Goal: find, among 10 crystals that contain lead, one with a bulk modulus of 102.7 GPa (±3.0 GPa). Each candidate is calculated in turn with SevenNet-l3i5 in SevenNet.

Each candidate's mean nearest-neighbour distance, from earlier calculations:

| candidate | structure | mean nearest-neighbour distance (Å) |
|---|---|---|
| GePb | wurtzite | 2.787 |
| MnCoNiPb | F-43m | 2.651 |
| ZnPbSb4O12 | P-31m | 2.061 |
| GePb2S3 | P-3m1 | 2.887 |
| KPbCl3 | cubic perovskite | 3.084 |
| Pb5Se4S | Immm | 3.069 |
| Ca4Mg3Ge4Pb | P-43m | 2.947 |
| Zr2HfPb3O9 | P3m1 | 2.131 |
| Zn3Sn2PbP6 | P-4m2 | 2.451 |
| GeSnPb2 | P3m1 | 2.808 |

Earlier results for crystals that contain lead show that a larger mean nearest-neighbour distance mostly goes with a lower bulk modulus, which guides the choice here. The first candidate is GePb2S3, with a bulk modulus of 58.0 GPa. Fell short. Next, Zn3Sn2PbP6, whose mean nearest-neighbour distance is smaller at 2.451 Å, gives 59.4 GPa. Too low. A smaller mean nearest-neighbour distance should help, so the next candidate is ZnPbSb4O12, with a mean nearest-neighbour distance of 2.061 Å. It gives 101.0 GPa. This crystal fits, so the search stops.